Which of 13 crystals of two elements has a minimum direct gap of 2.70 eV, within 0.10 eV? The minimum direct gap is calculated with PBEsol+D3(BJ) in VASP, one candidate at a time. Before these calculations, the structures were relaxed with a different method, PBE. The known mean atomic mass of the candidates is as follows.

| candidate | structure | mean atomic mass (u) |
|---|---|---|
| Ga2O3 | R-3c | 37.5 |
| Ga2O3 | Cmcm | 37.5 |
| ZnS | wurtzite | 48.7 |
| Si3N4 | P6_3/m | 20.0 |
| K2Se5 | P2_12_12_1 | 67.6 |
| SiC | wurtzite | 20.0 |
| MgO | rock salt | 20.2 |
| Rb2Se5 | P2_12_12_1 | 80.8 |
| CdTe | wurtzite | 120.0 |
| Si3N4 | Fd-3m | 20.0 |
| Ga2O3 | C2/m | 37.5 |
| BP | wurtzite | 20.9 |
| Cs2Se5 | P2_12_12_1 | 94.4 |

In earlier results for crystals of two elements, the mean atomic mass and the minimum direct gap mostly move in opposite directions. A higher mean atomic mass thus points to a smaller minimum direct gap. This guides the choice.

1. ZnS is calculated first. It gives 1.96 eV.
2. The result is too low. We turn to a lower mean atomic mass and choose Ga2O3 (R-3c) (37.5 u). It yields 2.57 eV.
3. This lies below the target. We therefore try BP, whose mean atomic mass is lower, at 20.9 u. Its result is 2.68 eV.

The crystal matches the target within the tolerance. The search ends.